Tuning the volume per atom of Hf (hcp) by strain along [11-20] under uniaxial stress

The volume per atom of Hf (hcp) should come to 21.877 Å³, within 0.010 Å³. The strain along [11-20] under uniaxial stress that achieves this is sought with PET-OMAD-S in UPET 0.3.1. At -1, 0, +1 and +2 % a run is possible, and at no other setting.

At 0 %, the first result is 21.717 Å³. So far the result is too low, and stretching a crystal usually gives it more volume. That points to +1 %, which gives 21.812 Å³. From the last two runs, a linear estimate gives roughly +1.7 %. +2 % is the nearest setting on offer, and it yields 21.877 Å³. With 21.877 Å³, the run at +2 % meets the target. This took three runs in all.